We look for the biaxial strain in the (0001) plane that gives Cd5Te4Se (R3m) a volume per atom of 32.18 Å³, to within 0.07 Å³. Each run is a bond-order calculation in LAMMPS. The choice of settings is fixed. Calculations can be done at -3.6, -2.4, -1.2 and 0 %, and at no other values.

We start at 0 %. The result is 32.66 Å³. Our value is too high. Because stretching a crystal usually gives it more volume, the search moves toward -2.4 %. That run gives 31.70 Å³. A straight line through the last two runs reaches the target near -1.2 %. The closest available setting is -1.2 %. It gives 32.18 Å³. This is within the tolerance. The search ends.